How I found the pressure for a chosen lattice parameter c in Nb4MoN5 (R-3m)

At what pressure does Nb4MoN5 (R-3m) reach a lattice parameter c of 37.64 Å, within 0.03 Å? I worked it out with r2SCAN calculations in the unnamed code. Keep in mind that I can only compute at 0, 5, 10 and 20 GPa.

My first run was at 5 GPa, which gives 37.48 Å.
So far the value is too low. We know that pressure usually shortens the lattice parameters, so the next setting I tried was 0 GPa. It gave 37.66 Å.
This is close enough to 37.64 Å, so no further runs were needed.
I'd expect exactly 37.64 Å at around 0.56 GPa, interpolating between the runs.